**In search of the right share of Y replaced by Ga: the lattice parameter a of Y2O3 (R-3c)**

At which share of Y replaced by Ga does the lattice parameter a of Y2O3 (R-3c) reach 5.039 Å, within 0.040 Å? Calculations with PBE in the unnamed code are used to answer this question. Calculations are available only at the following settings: 0, 25, 50, 75 and 100 %.

An initial run is made at 75 %, and it gives 5.249 Å. Because the value is above the target and its trend is not yet known, the next run is placed at 100 %. It gives 5.058 Å. The value is acceptably close to 5.039 Å, and no further runs are required.